The target is a density of 8.164 g/cm³ for WMoTe4 (P-6m2), to within 0.040 g/cm³. Runs with rev-vdW-DF2 in VASP 6.6.1 at different values of the biaxial strain in the (0001) plane are used to locate it. Only the settings 0, +1.5, +3 and +4.5 % were available for the runs.

A first calculation at 0 % gives a value of 8.607 g/cm³. With the value too high, the choice of the next setting follows from the fact that stretching a crystal usually lowers its density. Accordingly, +3 % is tried next, and it yields 8.234 g/cm³. The change was in the right direction but too small, so we go on to +4.5 % and obtain 8.059 g/cm³. Between +3 % and +4.5 % the result passes the target of 8.164 g/cm³, but neither of these neighbouring settings lands within the tolerance. The best available result is 8.234 g/cm³, from +3 %. Linear interpolation places the target at roughly +3.6 %.